# Finding the biaxial strain in the (0001) plane at which MgZnO2 (P3m1) reaches a given maximum zone-centre phonon frequency without LO shift

The problem is to find the biaxial strain in the (0001) plane at which the maximum zone-centre phonon frequency without LO shift of MgZnO2 (P3m1) reaches 501.4 cm⁻¹, within 1.0 cm⁻¹. Calculations with PBE in VASP are used to answer it. Runs may be carried out at 0, +1, +2 and +3 %, and at no other settings.

We begin at 0 %, which yields 516.0 cm⁻¹. The first run was made at the extreme setting, and the value obtained is too high. Only settings on one side remain, so +1 % is taken next. It gives 508.1 cm⁻¹. Drawing a straight line through the two most recent points, we expect the target at roughly +1.8 %. The closest setting we can use is +2 %. It gives 500.9 cm⁻¹. This lies within the tolerance of the target, and the search ends here after three runs.

For reference, the table below lists every run described above, in the order in which it was made.

| strain (%) | max. phonon at Γ, no LO shift (cm⁻¹) |
|---|---|
| 0 | 516.0 |
| 1 | 508.1 |
| 2 | 500.9 |